Using SevenNet and SevenNet-0, the transverse speed of sound of 14 crystals of space group I4/mmm that contain nitrogen is calculated candidate by candidate until one reaches 4.14 km/s within 0.07 km/s.

For each candidate, the volume per atom from earlier calculations is listed here.

| candidate | volume per atom (Å³) |
|---|---|
| Zr4TiC2N3 | 12.101 |
| Sc3In2N5 | 12.084 |
| Hf2N2O | 17.420 |
| Sr2TiN2Cl2 | 18.471 |
| Sc4AlN5 | 10.921 |
| Zr2N2O | 18.282 |
| Zr2HfN3 | 12.098 |
| Zr4HfC2N3 | 12.513 |
| Zr3Hf2N5 | 12.057 |
| Hf2Nb3N5 | 11.382 |
| Sr2TiN2F2 | 15.055 |
| AlIn4N5 | 12.334 |
| Y4AlN5 | 13.778 |
| HfTi2N3 | 10.441 |

Among crystals of space group I4/mmm that contain nitrogen, earlier results show that the transverse speed of sound is mostly lower where the volume per atom is larger. This rule guides the search. A first calculation on Zr2N2O returns 2.58 km/s. As the value falls short of the target, the next candidate should have a smaller volume per atom. This is Y4AlN5, at 13.778 Å³, which gives 4.16 km/s. Since this crystal meets the target, the search is complete after two runs.